### Matching a desired band gap within crystals that contain gallium

A band gap of 0.339 eV, within 0.030 eV, was sought among 9 crystals that contain gallium by calculating one candidate at a time with PBEsol in VASP 6.6.1.

The formation energy of each candidate, as known from earlier calculations, is listed in the following table.

```
candidate     structure  formation energy (eV/atom)
LaSc2GaO6            R3                     -3.1643
TiGa3            I4/mmm                     -0.4353
Sc3Ta3AlGaN2       Amm2                     -0.8926
GaSn2                P2                      0.0122
GaIr               Pnma                     -0.2930
YScGa2N4            R3m                     -0.9962
GaCuSi2O6            R3                     -2.1026
YGaIn2N4             Pm                     -0.5208
Al5GaP3N3            Cm                     -0.6774
```

Among crystals that contain gallium, a higher formation energy has been found in earlier results to go mostly with a smaller band gap, and the choice of candidates was guided accordingly.

The calculation for YScGa2N4, taken first, gave 0.637 eV. This result is too high, so a candidate with a higher formation energy was taken next: Al5GaP3N3, with a formation energy of -0.6774 eV/atom. It gave 0.340 eV. This crystal was therefore identified as the one sought, after two runs.